At which strain along [11-20] under uniaxial stress the volume per atom of Hg2TeSe (P3m1) comes to 31.818 Å³, within 0.010 Å³, is settled here by calculations with PBEsol in the unnamed code. Only the settings 0, +1, +2 and +3 % were available for the runs.

Starting at 0 %, the calculation gives 31.666 Å³.
It is known that stretching a crystal usually gives it more volume. With the present value too low, the next run therefore uses +1 %, which yields 31.748 Å³.
Drawing a straight line through the last two results puts the target at about +1.9 %, so the next run is at +2 %, the nearest setting available. It gives 31.818 Å³.
Since this result is close enough to the target of 31.818 Å³, the search ends.